A crystal with the wanted maximum zone-centre phonon frequency without LO shift among crystals of space group Pm

Using SevenNet with SevenNet-0, I went through 12 crystals of space group Pm one at a time to find one with a maximum zone-centre phonon frequency without LO shift of 798.9 cm⁻¹, within 30.0 cm⁻¹.

Known mean atomic mass for all candidates:

| candidate | mean atomic mass (u) |
|---|---|
| Ti2Al5CoCuIr | 55 |
| Ni2AuPtSi4 | 78 |
| NiPdPt2Si4 | 83 |
| Mg3Zn2CdS6 | 42 |
| Si7SnC8 | 26 |
| ZnBe3SeO3 | 27 |
| Co3PdSiGe | 64 |
| Ni3PtSiGe3 | 77 |
| Ni4Si3Ge | 49 |
| ZrHfGe2O8 | 45 |
| Cd2SeSO8 | 39 |
| Cs2PNO6 | 41 |

The choice leans on earlier results for crystals of space group Pm, where a higher mean atomic mass has mostly meant a lower maximum zone-centre phonon frequency without LO shift.

First candidate: Mg3Zn2CdS6. Its maximum zone-centre phonon frequency without LO shift comes out at 338.2 cm⁻¹. The result is below the target, so the next candidate should have a lower mean atomic mass. Si7SnC8 has 26 u and comes out at 851.4 cm⁻¹. A straight line through the last two results puts the target at a mean atomic mass of about 28 u. Among the remaining candidates, ZnBe3SeO3 comes nearest, at 27 u. It gives 810.0 cm⁻¹. This crystal fits the target of 798.9 cm⁻¹. The search ends here.